From a set of 12 crystals that contain sulfur, a crystal with an effective hole mass of 0.88 mₑ, within 0.08 mₑ, is to be found. For this, TASK calculations in VASP are carried out on one candidate after another. The underlying structures are those obtained from an earlier relaxation with r2SCAN. The table below lists the minimum direct gap of each candidate, as obtained in earlier calculations.

<table>
<tr><th>candidate</th><th>structure</th><th>minimum direct gap (eV)</th></tr>
<tr><td>AlCdSbS</td><td>R3m</td><td>1.42</td></tr>
<tr><td>Cu2B2SeS3</td><td>C2</td><td>2.17</td></tr>
<tr><td>Mg3Zn3Se2S4</td><td>P3m1</td><td>3.41</td></tr>
<tr><td>MgPb2Se2S</td><td>P3m1</td><td>1.96</td></tr>
<tr><td>LiAlS2</td><td>I-42d</td><td>5.15</td></tr>
<tr><td>Mg2Zn3TeS4</td><td>R3m</td><td>1.66</td></tr>
<tr><td>Ag2HgSnS4</td><td>Ama2</td><td>0.42</td></tr>
<tr><td>TeSO6</td><td>R-3</td><td>2.37</td></tr>
<tr><td>IrHS2</td><td>R3m</td><td>2.18</td></tr>
<tr><td>Na3AsS4</td><td>I-42m</td><td>3.36</td></tr>
<tr><td>AlAuS2</td><td>I-42d</td><td>2.03</td></tr>
<tr><td>Cu4SiGeS6</td><td>P1</td><td>1.11</td></tr>
</table>

Earlier results for crystals that contain sulfur show that those with a larger minimum direct gap mostly have a larger effective hole mass. This guides the choice of candidates. The first calculation concerns AlCdSbS. Its effective hole mass comes out at 0.27 mₑ. Since the value falls short of the target, the next candidate should have a larger minimum direct gap. The calculation for TeSO6, whose minimum direct gap is 2.37 eV, gives 2.37 mₑ. The straight line defined by the two most recent results reaches the target at a minimum direct gap near 1.70 eV. Accordingly, Mg2Zn3TeS4 is calculated next, its minimum direct gap of 1.66 eV being the closest among those left. The result is 0.45 mₑ. From the last two results, a straight line gives a minimum direct gap of about 1.82 eV as the estimate for the target. The candidate closest to it among those remaining is MgPb2Se2S (1.96 eV), for which the calculation gives 0.25 mₑ. The value for MgPb2Se2S lies further from the target than before, although the rule of thumb suggested otherwise. Factors other than the minimum direct gap therefore play a role. The search is continued. To bring the result up, a candidate with a larger minimum direct gap is needed. The next calculation is for IrHS2, with a minimum direct gap of 2.18 eV, and gives 0.89 mₑ. This crystal is therefore the one sought, and the search ends here.